Calculations with PBE in VASP, done one candidate at a time, were used to find which of 10 crystals that contain ruthenium has a volume per atom of 8.3 Å³, within 0.4 Å³. Candidates with their known mean atomic mass:

```
candidate           mean atomic mass (u)
Al2RuB6 (R-3m)                      24.4
AlRu3W3Si2 (P-62m)                 104.2
Dy2MnRu (P3c1)                     120.3
RuGe (zinc blende)                  86.8
Al2CoRu (P4mm)                      53.5
IrRu2 (CdI2 type)                  131.5
Hf2V3Ru (P6_3/mmc)                 101.8
TiRuC (P-62m)                       53.6
TiNbAl4Ru2 (P-4m2)                  56.4
CoRu (P3m1)                         80.0
```

Among crystals that contain ruthenium, a higher mean atomic mass has mostly gone with a larger volume per atom in earlier results, so the search uses that. First candidate: IrRu2, with a volume per atom of 14.0 Å³. The result is too high. RuGe, whose mean atomic mass is 86.8 u and so lower, gives 20.8 Å³. Contrary to the rule of thumb, RuGe lands further from the target, so more than mean atomic mass matters. Since the value is too high, a lower mean atomic mass is needed. Al2CoRu, with 53.5 u, gives 12.7 Å³. Linear estimate from the last two points: mean atomic mass about 35.4 u. Nearest candidate left: Al2RuB6 at 24.4 u. Result: 8.6 Å³. That is close enough to 8.3 Å³ to be within the tolerance, so this crystal is the one sought.